### The search for a given density among crystals of space group Pm

Which of 9 crystals of space group Pm has a density of 11.106 g/cm³, within a tolerance of 0.200 g/cm³? To answer this, the density of individual candidates is calculated in turn with r2SCAN in the unnamed plane-wave code.

The following table lists the known mean atomic mass of each candidate.

```
candidate      mean atomic mass (u)
ScZrAg3Hg3                    132.7
Hf4Ti3IrSi8                    79.7
Ta2NbPO10                      46.1
Si4Ge3Sn4C5                    54.1
Ni3PtSi4                       60.4
Al7GaP8                        31.6
Ni6Ir2Si3Ge                    74.5
Nb2PtIrW4                     163.6
Ni2PdPtSi2Ge2                  77.5
```

For crystals of space group Pm, previous results suggest that the mean atomic mass and the density tend to rise together: those with a higher mean atomic mass mostly have a higher density. This serves as a guide in the present search.

Starting with Si4Ge3Sn4C5, the calculated density is 5.287 g/cm³.

Since the result falls short of the target, the next candidate is chosen with a higher mean atomic mass. This is ScZrAg3Hg3, with a mean atomic mass of 132.7 u, and its calculation yields 11.082 g/cm³.

As this value is within the tolerance of the target, the search is concluded, and this crystal is the one sought.